# Finding a desired density among crystals of three elements

We look among 9 crystals of three elements for one with a density of 3.72 g/cm³, within 0.10 g/cm³. The density is calculated for one candidate at a time, with CHGNet 0.3.0 in the chgnet package. For each candidate, the known mean atomic mass is given below.

```
candidate                  mean atomic mass (u)
Fe2BiP (P-6m2)                             87.9
RbNbF3 (cubic perovskite)                  47.1
MgCr2O4 (spinel)                           27.5
ZrTiO4 (Pc)                                33.8
AlIn3N4 (P3m1)                             53.4
ScAlO3 (Pnma)                              24.0
FeNiB2 (Amm2)                              34.0
Cr3SnN (Pm-3m)                             57.7
Ni2CuO3 (P-3m1)                            38.2
```

Earlier results for crystals of three elements show that a higher mean atomic mass mostly goes with a higher density. This guides the choice.

The search begins with Fe2BiP, which gives 9.02 g/cm³.

This is too high, so a crystal with a lower mean atomic mass is next: MgCr2O4, with 27.5 u. It gives 4.18 g/cm³.

Too high, so a crystal with a lower mean atomic mass is tried: ScAlO3, at 24.0 u, which gives 3.72 g/cm³.

It meets the target within the tolerance. The search ends after three runs.